Among 10 crystals of space group P-4m2, a crystal with a minimum direct gap of 2.05 eV, within 0.07 eV, was sought. Candidates were calculated one after another using r2SCAN in GPAW. All structures used here had been relaxed beforehand with PBE. For each candidate, the mean atomic mass was known beforehand:

```
candidate   mean atomic mass (u)
MgZnTe2                    86.22
HfGeO4                     52.52
Ba2Hf2N3F3                 73.07
GaAlP2                     39.66
Al4BiSb3                   85.27
MgZnS2                     38.45
MgZnSe2                    61.91
GaInP2                     61.62
MgZnO2                     30.42
GaAlN2                     31.18
```

The choice was guided by earlier results for crystals of space group P-4m2: in most of them, a higher mean atomic mass came with a smaller minimum direct gap. The search began with Ba2Hf2N3F3, whose minimum direct gap came out as 2.58 eV. The value was too high. The search moved to a higher mean atomic mass with MgZnTe2 (86.22 u), which gave 2.02 eV. With a result within the tolerance around the target of 2.05 eV, this crystal was taken as the match after two runs.